Among 12 crystals that contain oxygen, we seek one with a transverse speed of sound of 3.486 km/s within 0.100 km/s. The transverse speed of sound is calculated for one candidate at a time with MACE-MPA-0 in MACE 0.3.16.

The candidates and their known mean atomic mass are listed as follows.

```
candidate      structure  mean atomic mass (u)
Zr2SiSnO8          I-4m2                    38
Ce2LuYO6              Pm                    64
SnPbBiSbCl2O4         Cm                    79
Si3SnO8               P2                    28
Ca2GeO4             Pbam                    31
Zr3TiN4O2           Amm2                    41
CuBiO2              Pnma                    76
La2HfTiO7           Imma                    56
Sc2ZnO4           spinel                    31
HfVO4                 Pc                    49
Al3Ga4InO12        P-3m1                    33
Ba2HfNbO6          Fm-3m                    64
```

The choice of the next candidate is informed by earlier results for crystals that contain oxygen, in which the transverse speed of sound tends to be lower where the mean atomic mass is higher.

1. The search starts with Si3SnO8, which gives 5.397 km/s.
2. This result is too high, so a crystal with a higher mean atomic mass is chosen next: La2HfTiO7, with a mean atomic mass of 56 u. It gives 3.547 km/s.

Its result meets the target of 3.486 km/s, so this is the crystal that was looked for.